**Tuning the mean nearest-neighbour distance of ZnBeTe2 (R3m) by varying the share of Te replaced by Se**

The aim was a mean nearest-neighbour distance of 2.309 Å for ZnBeTe2 (R3m), within 0.010 Å, by varying the share of Te replaced by Se. Calculations used r2SCAN+D3(BJ)-ATM+SOC in the unnamed code. Only 0, 33.3, 50, 83.3 and 100 % are available as settings for the runs.

A first calculation at 50 % yields 2.361 Å.
The value exceeds the target. A second run at 33.3 % gives 2.376 Å.
The value moved away from the target. The next run, at 83.3 % on the other side, gives 2.310 Å.
This meets the target within the tolerance. The search required three runs.